## Formation energy across crystals of space group Cm: locating a wanted value

Which of 14 crystals of space group Cm has a formation energy of -1.3972 eV/atom, within 0.1000 eV/atom? We answer this by calculating the formation energy with SevenNet-0+D3(BJ) in SevenNet, one candidate after the other.

Each candidate's mean atomic mass is known in advance. The values are:

```
candidate       mean atomic mass (u)
GaInP2                         61.62
Al2GaTl3TeSe5                 104.94
NaLi3Ta2Nb2O12                 39.18
ZrTi3SO7                       31.57
HfTiO4                         48.39
Sc2AlGaO6                      28.26
Ga3Tl3TeSe5                   112.06
GaIn4Sb3As2                   104.41
ZnBe5O6                        17.20
YSc4GaN6                       35.21
ZrTa2HgO8                      65.14
AlGa2Tl3TeSe5                 108.50
LaY2Sc3O9                      39.71
GaAlSb2                        85.06
```

Among crystals of space group Cm, a higher mean atomic mass has mostly gone with a higher formation energy in earlier results, and the search uses this to choose the next candidate.

For the first candidate, HfTiO4, the calculation gives -3.3134 eV/atom.

Since the value is too low, we pick GaIn4Sb3As2, whose mean atomic mass is higher at 104.41 u. The calculation gives -0.0926 eV/atom.

The linear estimate from the last two results is a mean atomic mass of about 81.72 u. We take GaAlSb2, the nearest candidate left with 85.06 u, and obtain -0.0943 eV/atom.

The target lies below this result, so the search continues with GaInP2, which has a lower mean atomic mass of 61.62 u. It yields -0.2603 eV/atom.

For a target of -1.3972 eV/atom, the results so far and the search rule place the required mean atomic mass between 48.39 u and 61.62 u. None of the candidates not yet tried has a mean atomic mass in that window, so the search ends without a match after four runs. The best result was -0.2603 eV/atom, found for GaInP2.